**Which share of P replaced by As gives the target band gap in AlGa2P3 (I-4m2)**

At which share of P replaced by As does the band gap of AlGa2P3 (I-4m2) reach 1.305 eV, to within 0.020 eV? Calculations with PBEsol in the unnamed plane-wave code answer this. Runs are possible only at 0, 33.3, 50, 83.3 and 100 %.

First run at 83.3 %: the result is 1.048 eV. The value is below the target. With only one run the direction is unclear, so 100 % is tried next, giving 0.832 eV. A straight line through the two latest points meets the target at roughly 63 %. Next is 50 %, the nearest available, giving 1.297 eV. This is close enough, and the search ends.

Each run is listed below in the order it was done.

| share replaced (%) | band gap (eV) |
|---|---|
| 83.3 | 1.048 |
| 100 | 0.832 |
| 50 | 1.297 |